Among 12 films with (010) faces that contain selenium, we look for an electron affinity of 3.380 eV, within 0.070 eV, and run r2SCAN in VASP on one candidate at a time. Before these calculations, we relax the crystal structures with PBEsol.

The following table collects the band gap of the candidates, taken from earlier calculations.

```
candidate        crystal structure    film  band gap (eV)
Cu2GeSe3(010)                   Cc  17.6 Å          0.213
BaSeO3(010)                 P2_1/m   8.5 Å          3.965
Mg3Se2S(010)                Cmc2_1  10.8 Å          3.385
Ge4Te2SeS(010)                  Cm  10.0 Å          0.753
Pb6SeS5(010)                  C2/m  18.9 Å          0.288
HfPt2TeSe5(010)                 Cm   3.8 Å          0.623
Ga2HgSe2(010)                 C2/m   7.5 Å          0.876
Cd5Te4Se(010)                  R3m   6.8 Å          1.901
SnPb2TeSe2(010)               Immm  13.1 Å          0.526
GeSnTeSe(010)                  R3m   8.4 Å          0.745
PdPtSe4(010)                P2_1/c  11.8 Å          0.254
Pb5Te3Se2(010)                C2/m  12.6 Å          1.190
```

Earlier work on films with (010) faces that contain selenium shows the electron affinity mostly falling as the band gap rises, so candidates with a larger band gap are expected to have a smaller electron affinity.

The search starts with Pb6SeS5(010) and yields 3.971 eV. Too high. The next candidate, Pb5Te3Se2(010), has a larger band gap (1.190 eV) and yields 3.401 eV. With this result the search finds its crystal and stops after two runs.